# How to find the biaxial strain in the (001) plane that gives GaInTeS (Pm) a wanted band gap

At which biaxial strain in the (001) plane does the band gap of GaInTeS (Pm) reach 1.04 eV, within 0.01 eV? We answer this with calculations using AM05 in VASP 6.6.1. Runs are available at 0, +0.8, +1.6 and +2.4 % and at no other settings.

Starting at 0 %, the calculation returns 1.10 eV. The value from the first run, made at the end of the range, is too high. The remaining settings all lie on one side, so +0.8 % comes next. It yields 1.04 eV. This lies within the tolerance, so we are done.